Calculations with PET-MAD-S 1.6 in UPET 0.3.1 are used to find the share of N replaced by As at which the mean nearest-neighbour distance of GaN (wurtzite) comes to 1.99 Å, within 0.02 Å. Only the settings 0, 16.7, 66.7, 83.3 and 100 % are available for runs.

At 66.7 %, the first run yields 2.13 Å. With the result too high and only one point so far, a second run at 83.3 % is needed. It yields 2.24 Å. The value moved away from the target, so the search turns to 0 %, on the other side, which gives 1.95 Å. The last two results, joined by a straight line, reach the target at about 11 %. A run at 16.7 %, the nearest setting, gives 1.99 Å. This is within the tolerance of the target, so the search ends after four runs.